Task: find the pressure at which Au4NCl (I-4m2) has a mean nearest-neighbour distance of 2.148 Å (tolerance 0.003 Å). Method: r2SCAN, in VASP. Only the settings 0, 4, 8 and 16 GPa are available for calculation.

First run, at 0 GPa: 2.211 Å. The value so far is too high. Since pressure usually brings the atoms closer together, the next setting is 4 GPa, on the side this indicates. It gives 2.193 Å. Estimate (straight line, last two runs): 14.0 GPa. Available setting closest to it: 16 GPa, with 2.150 Å. The target is 2.148 Å, and this result is within the tolerance. Total: three runs.

The following table gives every run above, in chronological order.

| pressure (GPa) | mean nearest-neighbour distance (Å) |
|---|---|
| 0 | 2.211 |
| 4 | 2.193 |
| 16 | 2.150 |